Using GPAW with PBEsol, we search for the pressure at which the volume per atom of BeS (zinc blende) equals 13.9 Å³ within 0.1 Å³. Calculations can only be run at the following settings: 0, 3, 6 and 9 GPa.

We start at 0 GPa, which gives 14.3 Å³.

The current value is too high, and pressure lowers the volume per atom. This points towards 3 GPa, where the result is 13.9 Å³.

That is within the tolerance, so the search finishes after two runs.